Looking for the right band gap among sheets that contain tellurium

There are 10 sheets that contain tellurium to choose from, and the target is a band gap of 1.305 eV, within 0.030 eV. Each candidate gets its own LAK calculation in VASP. Previous calculations supply the mean nearest-neighbour distance for all of the candidates, collected here.

| candidate | mean nearest-neighbour distance (Å) |
|---|---|
| InSbTe2S | 2.8959 |
| BiSbTe2Se | 3.0727 |
| SbAsTe2Se | 2.9338 |
| Pt2SnTe4S2 | 2.5804 |
| W3MoTe8 | 2.7458 |
| ScSbTe2S | 2.8467 |
| GeSb2Te4 | 3.0187 |
| Sb2Te3 | 3.0911 |
| WTeSe | 2.6194 |
| GaTe | 2.6185 |

Guided by earlier results for sheets that contain tellurium, the search relies on the finding that those with a larger mean nearest-neighbour distance mostly show a smaller band gap. The first candidate is InSbTe2S, and its band gap comes out as 0.510 eV. Below the target, then. Next in line is GaTe, chosen for its smaller mean nearest-neighbour distance of 2.6185 Å, and it gives 1.727 eV. A linear estimate aims at a mean nearest-neighbour distance of about 2.7147 Å, and W3MoTe8, at 2.7458 Å, is the nearest candidate remaining. It gives 1.103 eV. Since the value is below the target, WTeSe follows, its mean nearest-neighbour distance of 2.6194 Å being smaller. It returns 1.292 eV. That matches the target of 1.305 eV, so this crystal is the one sought.